Thickness of a film with (110) faces and the density of states near the Fermi level of Ti2TaBi (P4/mmm)

This section asks one question. What thickness of a film with (110) faces gives Ti2TaBi (P4/mmm) a density of states near the Fermi level of 0.70 states/eV per atom, within 0.01 states/eV per atom? Runs with HISS in the unnamed plane-wave code settle it. Before these calculations, the structures were relaxed with a different method, r2SCAN. We can compute results at 4.9, 7.4, 9.8 and 12.3 Å, and at no other setting.

The search begins at 9.8 Å, with a result of 0.43 states/eV per atom. The result falls short of the target. We need a second point to find the direction. At 7.4 Å we get 0.49 states/eV per atom. This moved toward the target, but not far enough. We go further, to 4.9 Å. The result is 0.70 states/eV per atom. This meets the target of 0.70 states/eV per atom within the tolerance. The search ends after three runs.

The following table gives every run, in the order of calculation.

```
thickness (Å)  DOS within 0.2 eV of the Fermi level (states/eV per atom)
9.8                                                                 0.43
7.4                                                                 0.49
4.9                                                                 0.70
```